The volume per atom of BP (zinc blende) is to be brought to 10.930 Å³, within 0.060 Å³, by choosing the biaxial strain in the (111) plane. The calculations use CP2K with PBE. Calculations can be done at -4.5, -3, -1.5 and 0 % and at no other setting.

At 0 %, the first run gives 11.733 Å³. It is known that stretching a crystal usually gives it more volume. With the current value too high, the search continues at -3 %, which yields 11.101 Å³. By a linear estimate from the last two runs, the target lies at about -3.8 %. The next run is at -4.5 %, the nearest available setting, and gives 10.794 Å³. Since -4.5 % and -3 % are neighbours and their results bracket 10.930 Å³ without either falling within the tolerance, the search stops here. Of the two, -4.5 % is closer, at 10.794 Å³, and a straight line between them meets the target at about -3.8 %.